# Searching crystals of two elements for a target mean nearest-neighbour distance

The target is a mean nearest-neighbour distance of 2.91 Å with a tolerance of 0.04 Å, among 10 crystals of two elements. Calculations use PET-MAD-S 1.6+D3(BJ) in UPET, one candidate at a time. Known values of mean atomic mass for all candidates:

```
candidate          mean atomic mass (u)
ZrTe5 (Cmcm)                        122
GaP (zinc blende)                    50
CaCl2 (fluorite)                     37
ZnS (rock salt)                      49
C5Cl4 (P2_1/c)                       22
BaTe (rock salt)                    132
TiO2 (Pbcn)                          27
HfO2 (P2_1/c)                        70
GaSe (P-6m2)                         74
BSe (R-3m)                           45
```

Earlier results for crystals of two elements show that those with a higher mean atomic mass mostly have a larger mean nearest-neighbour distance. This guides the choice.

BaTe is calculated first and gives 3.50 Å. This is too high, so the next candidate has a lower mean atomic mass: HfO2, at 70 u. It gives 2.07 Å. Since the value falls short of the target, we pick ZrTe5, with a higher mean atomic mass of 122 u. Its result is 2.88 Å. This crystal is the one that was looked for, so the search ends after three runs.